## Finding the pressure that gives Ti3V2CN4 (R3m) a chosen change in volume per atom

We want the pressure that brings the change in volume per atom of Ti3V2CN4 (R3m) to −1.03 %. A deviation of up to 0.10 % is accepted. The runs use SevenNet-l3i5, in SevenNet. Bear in mind that the runs are limited to 3, 6, 9 and 12 GPa.

Run one, at 9 GPa, returns −3.01 %.

That is too low. One run cannot show which way to go, so we try a second setting, at 3 GPa. It gives −1.05 %. That is close enough to −1.03 %. The search stops after two runs.